Searching among crystals that contain aluminium for a crystal with a chosen band gap

Which of 15 crystals that contain aluminium has a band gap of 6.36 eV, to within 0.20 eV? The band gap is calculated for one candidate after another with PBE0@PBE in GPAW. The crystal structures used here had been relaxed beforehand with PBEsol.

Known values of mean atomic mass for the candidates are collected below.

| candidate | structure | mean atomic mass (u) |
|---|---|---|
| TaNbAl2O8 | Cm | 38 |
| AlTlSe2 | I4/mcm | 97 |
| YAl2N3 | P-3m1 | 31 |
| AlB2N3 | I-4m2 | 15 |
| Al3As2P | Cm | 44 |
| AlGaIn2O6 | P-6m2 | 42 |
| Al4GaInAs6 | P3m1 | 62 |
| Al4Ga2Sb3As3 | Cm | 70 |
| Li3Al2GaO6 | C2/m | 20 |
| Al2GaP3 | I-4m2 | 36 |
| YAlO3 | P6_3/mmc | 33 |
| AlGaB2N4 | Amm2 | 22 |
| AlIn3N4 | Pmm2 | 53 |
| Al2BiSb | P-4m2 | 96 |
| AlGaInP3 | Cm | 51 |

For crystals that contain aluminium, earlier results indicate that band gap mostly falls where mean atomic mass is higher. The search uses this to pick candidates. A first calculation on Al2BiSb yields 1.79 eV. The value lies below the target. A candidate with a lower mean atomic mass is needed. TaNbAl2O8, at 38 u, gives 6.38 eV. This crystal is the one that was looked for, and the search ends here.